We determine the pressure at which AlNi2Cu4Pt (R-3m) attains a lattice parameter c of 19.763 Å to within 0.020 Å, using PBEsol in VASP. Only the settings 0, 3, 6 and 12 GPa are admissible for the calculations.

The first run, at 12 GPa, gives 19.590 Å. 6 GPa is chosen next because the value is too low and pressure usually shortens the lattice parameters. This run gives 19.762 Å. This value falls inside the tolerance, which concludes the search.